The target is an in-plane stress of −2.06 GPa for Sn3Pb5Se8 (P2/m), within 0.20 GPa, and the setting to find is the biaxial strain in the (001) plane. The runs used optB88-vdW in CP2K. The setup allows runs at -2, -1, +1 and +2 % and at no other settings.

At +2 %, the first run gives 1.66 GPa. The value so far is too high. Since more stretching needs more tensile stress, the next run was −1 %, which gave −0.93 GPa.

The last two runs give a linear estimate of about −2.3 %. The next run is at −2 %, the nearest setting, and gives −1.94 GPa. This meets the target of −2.06 GPa within the tolerance, and the search stops after three runs.